### Tuning the in-plane stress of RbN2 (I4/mmm) by biaxial strain in the (100) plane

This brief looks for the biaxial strain in the (100) plane at which RbN2 (I4/mmm) has an in-plane stress of 0.5 GPa, to within 0.1 GPa. The calculations use r2SCAN and are run with VASP 6.6.1. For reference, the available settings are -1.5, -0.75, +0.75 and +1.5 %, and no others.

A first run is made at -1.5 %. The result is -0.7 GPa. The current value is too low. From physics, more stretching needs more tensile stress, so the search steps to -0.75 %. This gives -0.3 GPa. A linear estimate based on the two most recent runs points to about +0.75 %. Running at the nearest setting, +0.75 %, gives 0.3 GPa. A linear estimate from the last two runs puts the target near +1.25 %. The closest setting that can be used is +1.5 %, and it gives 0.6 GPa. The value is now close enough to 0.5 GPa, and the search ends after four runs.